### Finding the biaxial strain in the (010) plane that gives TiVO4 (Pc) a target strain normal to the plane

Target: a strain normal to the plane of 3.5 % for TiVO4 (Pc), within 0.3 %. The biaxial strain in the (010) plane is varied in PBEsol runs with VASP 6.6.1. The only available settings are -3, -1.5, +1.5 and +3 %.

The first run, at +1.5 %, gives -1.7 %. The value so far is too low. Since a crystal that is stretched in a plane usually gets thinner across it, the next run uses -1.5 %, which gives 1.7 %. From the last two runs, a straight line points to about -3.1 %. Running at the nearest setting, -3 %, gives 3.4 %. This is within tolerance of the target, so the search ends.

Below are all runs from this page, in the order they were made.

```
strain (%),normal strain (%)
1.5,-1.7
-1.5,1.7
-3,3.4
```